The question was at which share of As replaced by Sb the formation energy of AlGa3In2As6 (Cm) reaches -0.26 eV/atom, within 0.01 eV/atom. We answered it with PBEsol calculations in the unnamed code. Calculations could be set up at 0, 16.7, 66.7, 83.3 and 100 % and at no other settings.

A first run was made at 16.7 % and gave -0.21 eV/atom. Because the value was too high and one run gave no direction, we made a second run at 0 %. It came out at -0.26 eV/atom. That result met the target of -0.26 eV/atom, and no further runs were made.